Goal of this search: a mean nearest-neighbour distance of 2.6793 Å for ZrSnSe4 (single layer), with a tolerance of 0.0005 Å. The setting varied is strain along a shortest lattice vector under uniaxial stress. Calculations use PBEsol in GPAW 26.7.0. Each run must use one of the listed settings. These are -1, -0.5, 0, +0.5 and +1 %.

The search begins at 0 %, with a result of 2.6820 Å. We know that stretching a crystal usually moves its atoms apart. The current value is too high. This points to -1 % as the next setting. The result is 2.6773 Å. Draw a straight line through the last two results. It hits the target at about -0.57 %. We run the nearest setting, -0.5 %, and get 2.6796 Å. At -0.5 %, the result of 2.6796 Å meets the target. In total, three runs were made.

Below, the same runs are shown as a table, from first to last.

```
strain (%)  mean nearest-neighbour distance (Å)
0                                        2.6820
-1                                       2.6773
-0.5                                     2.6796
```